### Which of the crystals that contain aluminium has the required elastic constant C33?

We are given 11 crystals that contain aluminium and wish to find one whose elastic constant C33 lies within 10.0 GPa of 305.5 GPa. The elastic constant C33 is computed for a single candidate at a time, with PET-OMat-S in UPET 0.3.1.

From earlier calculations, the volume per atom of each candidate is already known, as listed below.

<table>
<tr><th>candidate</th><th>volume per atom (Å³)</th></tr>
<tr><td>Al5Rh4Ir (P4/m)</td><td>13.546</td></tr>
<tr><td>Al4Ga4Sb5As3 (P3m1)</td><td>27.631</td></tr>
<tr><td>Al3B3PN5 (P3m1)</td><td>9.337</td></tr>
<tr><td>AlNi2Cu4Pt (R-3m)</td><td>12.303</td></tr>
<tr><td>AlInTe3 (P6_3/mmc)</td><td>32.479</td></tr>
<tr><td>AlRuW (P-62m)</td><td>14.938</td></tr>
<tr><td>GaAlAs2 (R3m)</td><td>23.677</td></tr>
<tr><td>Sc3Al3Ga2Ni (P-62m)</td><td>17.290</td></tr>
<tr><td>TiAl3Cu (P3m1)</td><td>16.649</td></tr>
<tr><td>La2AlBO6 (P4/mmm)</td><td>10.338</td></tr>
<tr><td>TaAlW5Mo (R3m)</td><td>16.198</td></tr>
</table>

We are guided by earlier results for crystals that contain aluminium: within this group, a larger volume per atom mostly goes with a lower elastic constant C33. Starting with Al3B3PN5, the calculation gives 561.9 GPa. That is too high, so we turn to a crystal with a larger volume per atom: GaAlAs2, whose volume per atom is 23.677 Å³. It gives 130.0 GPa. Drawing a straight line through the two most recent results, we expect the target near a volume per atom of 17.850 Å³. The closest remaining candidate is Sc3Al3Ga2Ni, at 17.290 Å³, which yields 144.3 GPa. Too low, so a smaller volume per atom is wanted. We take La2AlBO6 (10.338 Å³), which yields 318.6 GPa. The straight line through the last pair of results reaches the target at a volume per atom of about 10.860 Å³. We therefore take AlNi2Cu4Pt, whose volume per atom is 12.303 Å³, and find 304.1 GPa. That matches the target of 305.5 GPa, so this crystal is the one sought.